Exercise: screening films that contain germanium for a target electron affinity

The task is to find, among 11 films that contain germanium, a crystal with an electron affinity of 4.5 eV, within 0.1 eV. The electron affinity is computed for one candidate after another, using PBEsol in GPAW. Earlier calculations provide one number per candidate, the mean nearest-neighbour distance. The table shows them.

```
candidate         crystal structure                     film  mean nearest-neighbour distance (Å)
SiGeO4(100)                 P-42_1m                    6.5 Å                                1.772
GeSnPbC(11-20)                  R3m                    8.1 Å                                2.295
ZnGeP2(110)                   I-42d                    7.7 Å                                2.301
GeSnN2(010)                    Ima2                    7.7 Å                                1.914
CaSiGe(11-20)                   R3m                    9.7 Å                                2.604
CdGeSnO4(010)                     –  10 Å, Ge at the surface                                2.066
SiGeP2(010)                      Cm                    3.5 Å                                2.228
Si2GeC(100)                  Pmn2_1                    8.1 Å                                1.999
Ge3Sn2Te3S2(010)                 Cm                    8.3 Å                                2.665
Mg2Ge(111)             antifluorite                    3.7 Å                                2.716
Cu2GeTe3(100)                  Imm2                    4.3 Å                                2.495
```

Earlier results give us a guide for films that contain germanium. In them, the mean nearest-neighbour distance and the electron affinity mostly move in opposite directions. So a larger mean nearest-neighbour distance points to a smaller electron affinity.

First we take SiGeO4(100). Its electron affinity is 5.6 eV. That value is too high. A larger mean nearest-neighbour distance should help, so we try SiGeP2(010) (2.228 Å). The result is 4.5 eV. The result agrees with the target 4.5 eV within the tolerance. The search ends with this crystal after two runs.